### Ti2Pb4Sb2O13 (Imm2): locating the biaxial strain in the (100) plane that yields a chosen in-plane stress

The aim is to find the biaxial strain in the (100) plane that brings the in-plane stress of Ti2Pb4Sb2O13 (Imm2) to 1.58 GPa, within a tolerance of 0.40 GPa. The calculations are carried out with PET-OMat-S in UPET. No settings other than -1.5, -0.75, +0.75 and +1.5 % could be computed in this series.

The first run, at -0.75 %, gave -1.84 GPa. Given that more stretching needs more tensile stress, a value that is too low indicates on which side the next setting should lie. Accordingly, +1.5 % was chosen and gave 3.29 GPa.

A straight line through the last two runs reaches the target at about +0.75 %. The nearest available setting, +0.75 %, gave 1.72 GPa. This result falls within the accepted tolerance around the target of 1.58 GPa. No further setting was tested.